Using VASP 6.6.1 with r2SCAN+rVV10, we search for the biaxial strain in the (001) plane that gives Ge2BiSbTe5 (Cm) a minimum direct gap of 0.302 eV, accepting any result within 0.005 eV of this value. The structures used here were not relaxed in the present calculations but had previously been relaxed with r2SCAN. Within the present set of calculations, the setting can take only the values -2.25, -1.5, -0.75 and 0 %, and values in between are not accessible.

We begin at 0 %, where the calculation yields 0.284 eV.

The extreme setting used in the first run produced a value that was too low, which leaves only one side of the range open. The run with −0.75 % follows and gives 0.304 eV.

Since this falls inside the tolerance, the search ends, after two runs in total.